The task: find the share of P replaced by As at which MoP2 (C2/m) has a lattice parameter b of 3.359 Å, give or take 0.005 Å. Calculations with PET-MAD-S 1.6, run in UPET, will answer it. Before you choose, check which settings are available. The calculations exist only for 0, 25, 50, 75 and 100 %.

At 25 %, the first run comes out at 3.211 Å. Too low so far. One run is not enough to tell the direction, so the next calculation is at 75 %, giving 3.343 Å. The last step went the right way but not far enough, so we go further, to 100 %. This gives 3.370 Å. The search ends without a match. The target of 3.359 Å lies between the results for 75 % and 100 %, which are neighbouring settings, but neither result is within the tolerance. The closer one is 100 %, with 3.370 Å. A straight line between the two results reaches the target at about 90 %.

To keep track of what we did, the next table gathers each run in the order it was made.

| share replaced (%) | b (Å) |
|---|---|
| 25 | 3.211 |
| 75 | 3.343 |
| 100 | 3.370 |